Finding the biaxial strain in the (0001) plane at which Li8HfO6 (R-3) reaches a target mean nearest-neighbour distance

The mean nearest-neighbour distance of Li8HfO6 (R-3) depends on the biaxial strain in the (0001) plane. Runs with PBEsol in Quantum ESPRESSO are used to find where it comes to 1.943 Å, within 0.003 Å. Runs can only be done at -1.5, 0, +1.5 and +3 %. Nothing in between is available.

A first run at 0 % gives a value of 1.924 Å. So far the result is too low. It is known that stretching a crystal usually moves its atoms apart. This points to +3 % as the next setting, and it gives 1.964 Å. Joining the last two results by a straight line gives about +1.4 % for the target. At +1.5 %, the nearest setting, the result is 1.944 Å. The target of 1.943 Å is met within the tolerance, and the search finishes after three runs.